# Finding the biaxial strain in the (0001) plane that gives Li3N (P6/mmm) a chosen in-plane stress

This search looks for the biaxial strain in the (0001) plane that gives Li3N (P6/mmm) an in-plane stress of 2.2 GPa. The tolerance is 0.3 GPa. Each run uses r2SCAN+D4 in the unnamed code. Only -2, -1, +1 and +2 % can be used. Other settings are not available for runs.

At +1 %, the first calculation gives 1.6 GPa. The value so far is too low. It is known that more stretching needs more tensile stress. The next setting is therefore +2 %. It gives 3.0 GPa. +1 % and +2 % are neighbouring settings. The target of 2.2 GPa lies between their results. Neither result is within the tolerance. The closest is +1 %, at 1.6 GPa. A straight line between the two results reaches the target at about +1.4 %.